Searching over the biaxial strain in the (001) plane for a chosen volume per atom of W2Mo2SeS7 (Pm)

To find the biaxial strain in the (001) plane at which the volume per atom of W2Mo2SeS7 (Pm) comes to 18.12 Å³ (within 0.05 Å³), I ran r2SCAN+D3(BJ) calculations in VASP. The available runs are at -2.4, -1.6, -0.8 and 0 %, and computing at any other setting was not possible.

First try: -0.8 %, which gives 18.01 Å³.

So far the result is too low, and stretching a crystal usually gives it more volume. That points to 0 %, and running it gave 18.25 Å³.

Since -0.8 % and 0 % are adjacent settings and their results straddle 18.12 Å³ without either landing within tolerance, there is nothing more to try. The nearest is -0.8 %, giving 18.01 Å³. Drawing a straight line between the two gives about -0.43 %.